# Which of the crystals of space group R-3m that contain tellurium has the wanted volume per atom?

Among 8 crystals of space group R-3m that contain tellurium, we want one whose volume per atom is 30.7 Å³, within 0.3 Å³. The volume per atom comes from LDA calculations in SIESTA, one crystal at a time.

For every candidate, the mean atomic mass is known in advance. Here it is.

| candidate | mean atomic mass (u) |
|---|---|
| SnBi2Te4 | 150 |
| PbBi2Te4 | 162 |
| GaPbTe | 135 |
| GeBi2Te4 | 143 |
| Sn5Te3Se2 | 113 |
| In2Te3 | 122 |
| Pb4As2Te2S5 | 107 |
| Sc2Te2Se | 85 |

Earlier results for crystals of space group R-3m that contain tellurium show a pattern. Those with a higher mean atomic mass mostly have a larger volume per atom. This guides our choice.

The first candidate is In2Te3. The calculation gives 29.1 Å³.

This is too low. So we pick a crystal with a higher mean atomic mass: GaPbTe, with 135 u. It gives 30.7 Å³.

So this crystal is the one we wanted. We stop.